The question is which pressure brings the band gap of GaAs (zinc blende) to 0.757 eV within 0.040 eV. I calculate this with PBEsol in CP2K 2026.2. I could only run the calculations at 0, 2, 4, 6 and 8 GPa.

The run at 4 GPa comes first and gives 0.593 eV. That is too low, and from one run I cannot tell which way to go, so I make a second run at 2 GPa. It gives 0.410 eV.

A linear estimate gives about 5.8 GPa. The nearest setting to that is 6 GPa, where the result is 0.760 eV. This result is within the tolerance, which ends the search after three runs.